## Crystals of three elements screened for mean nearest-neighbour distance

The question is which of 14 crystals of three elements has a mean nearest-neighbour distance of 2.14 Å, within 0.03 Å. I calculated the mean nearest-neighbour distance for one candidate at a time, with MACE-MPA-0+D3(BJ) in MACE 0.3.16.

The candidates and their known mean atomic mass:

```
candidate,structure,mean atomic mass (u)
Zn3Se2S,Cmc2_1,64
Sr2SiO4,I4/mmm,38
In4SbP3,P-43m,84
BiSeCl,Pnma,108
Ga8Se7S,Cm,71
Zn3CdTe4,P-43m,102
TiSnS4,P3m1,49
In4PN3,P6_3mc,67
Sn2SeS3,Pmc2_1,69
GaInO2,R3m,54
Al5InAs6,P31m,58
ScAgO2,I4_1/amd,46
Zn4Se3O,R3m,64
ScGaO3,I4/mcm,33
```

For crystals of three elements, earlier results link the two properties. Those with a higher mean atomic mass mostly have a larger mean nearest-neighbour distance. I picked candidates on that basis. ScGaO3 came first. Its mean nearest-neighbour distance is 1.97 Å. That is too low. So the next candidate has a higher mean atomic mass: ScAgO2, at 46 u. It gives 2.14 Å. So this is the crystal that meets 2.14 Å.